## Setting the strain normal to the plane of Ba2YCu3O7 (Pmmm) by biaxial strain in the (001) plane

This search uses PBEsol in the unnamed code to find out at which biaxial strain in the (001) plane the strain normal to the plane of Ba2YCu3O7 (Pmmm) comes to 0.884 %, within 0.090 %. For this, the options are -1, -0.5, +0.5 and +1 %, with nothing outside that list.

Run one is at +0.5 % and comes out at −0.427 %.

So far the result is too low, and a crystal that is stretched in a plane usually gets thinner across it. That points to −0.5 %, and the run there gives 0.433 %.

Using a straight line through the two latest runs, the estimate is about −1.02 %. The nearest setting available is −1 %. Result: 0.880 %.

This result is within tolerance, and the search is done.